Using r2SCAN in GPAW, I searched for the pressure that gives PbTe (rock salt) a density of 8.392 g/cm³, within 0.050 g/cm³. The available settings are 0, 1.5, 3 and 6 GPa, and I have no runs between them.

Starting at 0 GPa, I get 8.015 g/cm³. Because pressure raises the density and the current value is too low, the next setting to try is 1.5 GPa. It gives 8.280 g/cm³.

That moved in the right direction but fell short, so the next run is at 3 GPa, further on, with 8.522 g/cm³. I could not find a setting within the tolerance. 1.5 GPa and 3 GPa are adjacent settings whose results bracket 8.392 g/cm³, yet both miss it. 1.5 GPa comes closest, at 8.280 g/cm³. Interpolating linearly between them puts the target at about 2.2 GPa.